# Picking from crystals of space group Cm the crystal closest to a target volume per atom

Question: which of 8 crystals of space group Cm has a volume per atom of 11.8 Å³, within 0.5 Å³? We calculate the volume per atom with PET-OMAD-S+D3(BJ) in UPET 0.3.1, one candidate at a time. Known beforehand, the mean atomic mass of the candidates:

```
candidate     mean atomic mass (u)
Al2GaInSb4                      91
AlGaInAs3                       73
Al3GaO6                         25
Al3In2BN6                       34
AlGaInP3                        51
Mo4Se7S                         81
ScAl4GaIn2N8                    35
AlGaInN3                        42
```

Among crystals of space group Cm, a higher mean atomic mass has mostly gone with a larger volume per atom in earlier results, so the search uses that.

First candidate: Al2GaInSb4. Its volume per atom comes out at 29.2 Å³. Above target. Next is Al3In2BN6, with a lower mean atomic mass of 34 u. Result: 10.9 Å³. Linear estimate from the last two results: a mean atomic mass of about 37 u. The closest remaining candidate is ScAl4GaIn2N8 (35 u). Result: 12.0 Å³. That fits, so the search stops with this crystal after three runs.